## Picking one of the crystals that contain yttrium by its band gap

Goal: a band gap of 3.5 eV, within 0.2 eV, among 10 crystals that contain yttrium. Method: MS2 in VASP 6.6.1, applied to one candidate after another. The geometries come from an earlier relaxation with PBE. The table gives the known mean atomic mass of each candidate:

```
candidate	mean atomic mass (u)
La2YScO6 (Pm)	50.8
LuY3N4 (Pm-3m)	62.2
LaYNb2O8 (C2)	45.1
YTaO4 (C2/c)	55.6
Y4MgScFe2 (R-3m)	67.1
YRe2GeC (Cmcm)	109.2
La2YAlO6 (Pm)	49.0
YPt2Sb2 (I4/mmm)	144.5
LaYRu4As4 (C2/m)	93.2
YRe2SiC (Cmcm)	100.3
```

For crystals that contain yttrium, mean atomic mass and band gap tend to move in opposite directions. A higher mean atomic mass mostly means a smaller band gap. This trend steers the search. First candidate: LuY3N4, with a band gap of 0.4 eV. The result is too low. LaYNb2O8 has a lower mean atomic mass, namely 45.1 u. It comes out at 3.9 eV. The linear estimate from the last two results is a mean atomic mass of about 47.1 u. Among the remaining candidates, La2YAlO6 is nearest, with 49.0 u. The result is 3.4 eV. This is the crystal we wanted. No further candidates are needed.